The goal is a mean nearest-neighbour distance of 2.283 Å for YSc2In2N5 (Imm2), within 0.001 Å, by adjusting the biaxial strain in the (001) plane. The runs below were done with PBEsol in VASP. Of all the settings one might want, only -0.8, 0, +0.8 and +1.6 % can actually be computed.

At +0.8 % the result is 2.277 Å.

So far the result is too low, and because stretching a crystal usually moves its atoms apart, the search moves to +1.6 %. That run gives 2.283 Å.

This result is close enough to 2.283 Å, and the search ends after two runs.